At which biaxial strain in the (100) plane does the mean nearest-neighbour distance of Mg3ZnO4 (Pmmm) come to 2.1110 Å, within 0.0010 Å? Calculations with PBEsol in VASP answer this. At present, the runs are limited to -1, 0, +1 and +2 %.

A first calculation at 0 % yields 2.1041 Å. The value so far is too low. Since stretching a crystal usually moves its atoms apart, the next run uses +1 %, which gives 2.1117 Å. This is within the tolerance, so the search ends here.